## Finding the biaxial strain in its plane that gives MnBr2 (single layer) a chosen band gap

We want the biaxial strain in its plane that brings the band gap of MnBr2 (single layer) to 5.740 eV, to within 0.006 eV. Calculations with r2SCAN0 in the unnamed code are used to find it. The geometries used here come from an earlier relaxation with PBE. Calculations are available only at the following settings: 0, +0.5, +1 and +1.5 %.

We start at 0 % and obtain 5.652 eV.

With the first result too low and the first setting already at the edge of the range, there is only one direction left to search. Running +1 % next gives 5.739 eV.

Since this is close enough to 5.740 eV, within the tolerance, no further runs are needed. The search took two runs in total.